# Identifying crystals of space group P-6m2 with a target longitudinal speed of sound

Among 8 crystals of space group P-6m2, we seek one with a longitudinal speed of sound of 11.984 km/s to within 0.090 km/s, calculating the longitudinal speed of sound with r2SCAN in GPAW 26.7.0 for one candidate at a time.

For each candidate, the mean nearest-neighbour distance is already available from earlier calculations and is reported below.

```
candidate  mean nearest-neighbour distance (Å)
Al2AsP                                  2.5631
SiC                                     1.7691
Y4As2Se3                                2.8311
SrScGeH                                 2.4720
Y4As2S3                                 2.7464
MgZnSe2                                 2.5084
SiSn                                    2.4864
SiGe                                    2.3855
```

Earlier results for crystals of space group P-6m2 indicate that those with a larger mean nearest-neighbour distance mostly have a lower longitudinal speed of sound, and this trend guides the choice of candidates. For the first candidate, SiGe, the calculated longitudinal speed of sound is 6.506 km/s. As this falls short of the target, a crystal with a smaller mean nearest-neighbour distance is chosen next: SiC, with 1.7691 Å, which gives 11.939 km/s. Agreement with 11.984 km/s is achieved within the tolerance, identifying this crystal as the one sought.